Which of 9 crystals that contain phosphorus reaches a band gap of 1.17 eV, within 0.06 eV? To answer this, I computed the band gap of one candidate at a time with PBEsol in GPAW 26.7.0. Before these calculations, I had relaxed all structures with r2SCAN. I list below the mean atomic mass of each candidate, which is known in advance.

```
candidate   structure  mean atomic mass (u)
Al5InAs3P3         Cm                 47.28
HgP4           P2_1/c                 64.90
GaAlP2            R3m                 39.66
In4BiSbP2          Pm                106.50
Ga3AsP2          P3m1                 57.67
In3BiP2         I-4m2                102.56
TaNbAsP            Cm                 94.94
CaSiP2          I-42d                 32.53
InP3O9             Cc                 27.06
```

Earlier results for crystals that contain phosphorus show that those with a higher mean atomic mass mostly have a smaller band gap. I used this trend to guide the choice of candidates.

1. I started the search with GaAlP2, whose band gap came out as 1.50 eV.
2. That is too high. Moving to a higher mean atomic mass, I calculated Al5InAs3P3, whose mean atomic mass is 47.28 u, and found 1.38 eV.
3. A straight line through the last two results puts the target at a mean atomic mass of about 60.61 u. Of the remaining candidates, Ga3AsP2 comes closest, at 57.67 u, and it gave 1.20 eV.

This agrees with 1.17 eV within the tolerance, so no further candidates needed to be examined.